Target: a volume per atom of 21.296 Å³, within 0.600 Å³, among 12 crystals of space group Cm. Candidates were calculated one by one with r2SCAN in the unnamed plane-wave code. The table lists the known mean atomic mass of every candidate.

```
candidate    mean atomic mass (u)
ZrHfTi3MoN6                  49.4
Si2Ge3Pb                     80.2
Si2Ge3Sn                     65.5
Al3GaAsP3                    39.8
Zr3SnO8                      43.4
AlGaIn2Sb4                  101.7
MgCd2CoO4                    46.5
Al6Sb3As2P                   59.0
ScAl6InN8                    27.1
Zn2AlAgSeS3                  55.1
Sc2SiSnO7                    31.7
WSiC2                        59.0
```

The choice is guided by earlier results for crystals of space group Cm: in these, a higher mean atomic mass usually comes with a larger volume per atom.

1. We began with MgCd2CoO4, which gives 13.926 Å³.
2. The value is too low, so the next candidate, Al6Sb3As2P, has a higher mean atomic mass (59.0 u). It yields 25.630 Å³.
3. A linear estimate from the last two points suggests a mean atomic mass near 54.4 u. The closest remaining candidate is Zn2AlAgSeS3, at 55.1 u, giving 21.145 Å³.

That identifies the crystal sought, and no further candidates are needed.